**The minimum direct gap of crystals that contain boron and the choice of a candidate**

Among 10 crystals that contain boron, a crystal is sought whose minimum direct gap is 0.781 eV, within 0.100 eV. Each candidate is calculated in turn with LAK, using VASP 6.6.1. Before these calculations, the structures were relaxed with PBE+D3(BJ), which is not the method used here.

The following table lists the mean atomic mass of each candidate, which is already known.

```
candidate  structure  mean atomic mass (u)
AlB7P4N4        Pmm2                    18
AlB7P8          Imm2                    22
AlBN2          P-6m2                    16
InB7P4N4        Pmm2                    23
AlB7N8          Imm2                    13
AlB7As8         Imm2                    44
AlB3N4          Imm2                    14
AlB5N6         P-6m2                    14
AlB5N6           R32                    14
AlBPN          P-6m2                    21
```

The choice is guided by earlier results for crystals that contain boron: in these, a higher mean atomic mass mostly accompanies a smaller minimum direct gap. First, AlB7As8 is calculated, giving 0.621 eV. As the value is below the target, InB7P4N4 is tried next, having a lower mean atomic mass (23 u). It yields 0.619 eV. The result for InB7P4N4 moved away from the target, contrary to the rule of thumb. The mean atomic mass therefore does not decide the matter alone. The search continues. As the value is below the target, AlBPN is tried next, having a lower mean atomic mass (21 u). It yields 0.705 eV. This crystal is the one sought, and the search ends here.